**On the strain along [1-100] under uniaxial stress required for a given mean nearest-neighbour distance of NaSn2As2 (R-3m)**

The question considered here is which strain along [1-100] under uniaxial stress gives NaSn2As2 (R-3m) a mean nearest-neighbour distance of 2.7644 Å, to within 0.0003 Å. It is answered with PBEsol calculations carried out in VASP. The set of settings at which calculations were possible is limited to -1.2, 0, +1.2 and +2.4 %.

The first calculation, at +2.4 %, gives 2.7659 Å. The value obtained so far is too high. Since stretching a crystal usually moves its atoms apart, the next run uses 0 %, which gives 2.7636 Å. On a linear estimate from the last two points, the target should be reached at roughly +0.8 %. At +1.2 %, the nearest setting available, the calculation gives 2.7644 Å. The result at +1.2 %, 2.7644 Å, satisfies the target, so +1.2 % is taken as the answer.

All of the calculations mentioned in the preceding paragraphs are summarised below in chronological order.

```
strain (%)	mean nearest-neighbour distance (Å)
2.4	2.7659
0	2.7636
1.2	2.7644
```